The aim is to find the strain along [100] under uniaxial stress at which the transverse strain of KLaTi2O6 (Amm2) reaches −0.32 %, within 0.08 %. Calculations with PET-OMAD-S in UPET 0.3.1 are used to answer this. Because the runs were restricted to -2, -1, +1 and +2 %, intermediate settings are not considered here.

The first run, at −2 %, gives 1.02 %. Given that a crystal that is stretched in one direction usually shrinks across it, and that the present value is too high, the setting +1 % follows. Its result is −0.35 %. Since the target of −0.32 % is met within the tolerance, the search stops here.